For MgCu2 (cubic Laves), a mean nearest-neighbour distance of 2.54 Å is wanted, with a tolerance of 0.01 Å. The pressure is changed from run to run, and the mean nearest-neighbour distance is calculated each time with PBE in Quantum ESPRESSO. For this question, the settings at which runs can be carried out are 0, 3, 6, 9 and 12 GPa, and no others.

First, the calculation is run at 6 GPa, giving 2.58 Å.

The result obtained so far is too high. This can be corrected by using the fact that pressure usually brings the atoms closer together. On that basis 9 GPa is chosen, giving 2.56 Å.

A linear estimate from the last two runs puts the target at about 12.0 GPa. Since the nearest setting that can be used is 12 GPa, the next run is made there. It gives 2.54 Å.

This is within the tolerance, so the search is complete.